## Matching a chosen shear modulus within a set of crystals of three elements

This search goes through 12 crystals of three elements looking for a shear modulus of 109.31 GPa within 4.00 GPa. The shear modulus of each candidate comes from a separate SevenNet-0 calculation in SevenNet 0.13.0.

From earlier calculations, the volume per atom of every candidate is already known:

```
candidate         volume per atom (Å³)
AlCo3Cu4 (P3m1)                 11.854
Sc3AlN4 (R-3m)                  10.653
AlB5Sb6 (Cm)                    19.752
Mg2SnSe3 (P-3m1)                23.418
K2Ba3Sr3 (R3m)                  59.813
ZrHf3Se8 (P-4m2)                23.565
AlCuPd2 (Pmma)                  14.022
TaSO (Cmmm)                     15.375
Hf2N2O (I4/mmm)                 17.420
Ni3Si5Sb (P3m1)                 14.655
MgSiO3 (R-3)                     9.078
TiVSi4 (F222)                   13.489
```

For crystals of three elements, earlier calculations suggest that as volume per atom rises, shear modulus tends to fall. The choice of the next candidate follows this trend.

1. Our first calculation is for Hf2N2O, with a result of 26.30 GPa.
2. We need to go up, so we try MgSiO3, whose volume per atom of 9.078 Å³ is smaller. The calculation gives 109.88 GPa.

Since the value is within the tolerance, this is the crystal the search was meant to find.